**Sr2SnO4 (I4/mmm): the biaxial strain in the (100) plane that gives a chosen minimum direct gap**

At which biaxial strain in the (100) plane does the minimum direct gap of Sr2SnO4 (I4/mmm) reach 5.119 eV, within 0.030 eV? Calculations with B3LYP in VASP 6.6.1 answer this. The geometries come from an earlier relaxation with PBEsol. Calculations can be done at -2, -1, 0, +1 and +2 % and at no other setting.

The search begins at 0 %, with a result of 5.272 eV.

With the value too high and the direction unknown after one run, the next run is at -1 %. It yields 5.425 eV.

A straight line through the last two runs reaches the target at about +1.0 %. The nearest setting available is +1 %, which gives 5.107 eV.

This agrees with 5.119 eV to within the tolerance, and the search is complete.